We search 11 single layers that contain sulfur for one with a band gap of 1.52 eV to within 0.04 eV. Candidates are calculated one after another using revTPSS in VASP.

Values of the mean nearest-neighbour distance are already available for all candidates from earlier calculations and are summarized in the following table.

| candidate | mean nearest-neighbour distance (Å) |
|---|---|
| W2MoTe2Se2S2 | 2.50 |
| W2MoTeSe2S3 | 2.46 |
| HfSeS | 2.58 |
| Ga2SeS | 2.40 |
| Pb8Se5S3 | 2.76 |
| Cd2SeS | 2.69 |
| Pb8SeS7 | 2.70 |
| W2MoSe2S4 | 2.43 |
| Pb2SeS | 2.74 |
| W2MoTe3Se2S | 2.55 |
| PbS | 2.68 |

Earlier results for single layers that contain sulfur show a tendency for the band gap to be smaller when the mean nearest-neighbour distance is larger. This is used to guide the selection.

1. A first calculation for Pb8SeS7 yields 1.67 eV.
2. The value exceeds the target, so we turn to a larger mean nearest-neighbour distance and calculate Pb2SeS (2.74 Å), which yields 1.50 eV.

This crystal is therefore the one that was sought, and the search ends after two runs.